Screening of crystals of three elements for a target effective hole mass

The task was to find which of 11 crystals of three elements has an effective hole mass of 1.02 mₑ, within 0.04 mₑ. The effective hole mass was calculated for one candidate at a time with LDA in CP2K.

Earlier calculations had given the following values of minimum direct gap for the candidates.

| candidate | structure | minimum direct gap (eV) |
|---|---|---|
| Ga4As3P | Cm | 0.68 |
| Zn3Cd2Te5 | R3m | 0.84 |
| GaAl3As4 | P-43m | 1.26 |
| In6AsP5 | P-4m2 | 0.33 |
| Zn5HgS6 | P3m1 | 0.91 |
| Al7Sb3As4 | R3m | 0.74 |
| MgZnSe2 | P3m1 | 1.46 |
| BiSCl | Pnma | 1.68 |
| GaCuS2 | P6_3/mmc | 0.48 |
| ScGaO3 | C2/m | 4.05 |
| MgCd4Te5 | R3m | 0.88 |

Among crystals of three elements, earlier data showed minimum direct gap and effective hole mass mostly rising together: a larger minimum direct gap usually meant a larger effective hole mass. Candidates were picked accordingly.

The search started with Ga4As3P, which gave 0.12 mₑ. The value was below the target. MgZnSe2 followed, with a larger minimum direct gap of 1.46 eV, and yielded 0.31 mₑ. To bring the value up, a larger minimum direct gap was needed. BiSCl, at 1.68 eV, was calculated and returned 0.60 mₑ. Since the value fell short of the target, ScGaO3 was chosen for its larger minimum direct gap of 4.05 eV. The result was 1.93 mₑ. The search was closed after four runs with no crystal found. The guiding rule and the results placed the required minimum direct gap between 1.68 eV and 4.05 eV. No remaining candidate had a minimum direct gap in that interval. The nearest value recorded was 0.60 mₑ, for BiSCl.